Among 11 crystals of three elements, one with a longitudinal speed of sound of 6.33 km/s within 0.20 km/s is sought. The calculations use SevenNet-l3i5 in SevenNet 0.13.0, one candidate at a time.

Each candidate's mean nearest-neighbour distance, taken from earlier calculations, appears in the following table.

| candidate | mean nearest-neighbour distance (Å) |
|---|---|
| Co2Ni3Si10 (Immm) | 2.32 |
| BaRuBi2 (I4/mmm) | 3.09 |
| Zr2N2O (I4/mmm) | 2.06 |
| CoRuSi4 (R-3m) | 2.31 |
| Rb4MoS4 (P-43m) | 2.80 |
| Ca2In2O5 (Pmm2) | 2.10 |
| W3SeO12 (R-3) | 1.88 |
| TiSiO4 (R-3m) | 1.70 |
| FeCoSn2 (P2_1) | 2.64 |
| Hg4SeS3 (P3m1) | 2.62 |
| Fe2CoNi2 (P4/m) | 2.47 |

Guiding the choice is a rule from earlier results for crystals of three elements: as mean nearest-neighbour distance rises, longitudinal speed of sound mostly falls.

A first calculation on Hg4SeS3 yields 2.97 km/s.

The value lies below the target. A candidate with a smaller mean nearest-neighbour distance is needed. Zr2N2O, at 2.06 Å, gives 6.70 km/s.

Next, Ca2In2O5 is chosen, since its mean nearest-neighbour distance of 2.10 Å lies nearest to the 2.12 Å given by a straight line through the last two results. It gives 5.33 km/s.

With three runs completed, the search comes to an end without finding the wanted crystal. Both the results and the rule behind the search point to a mean nearest-neighbour distance between 2.06 Å and 2.10 Å. Among the candidates not yet computed, none has a value in that interval. The best result remains Zr2N2O's, with 6.70 km/s.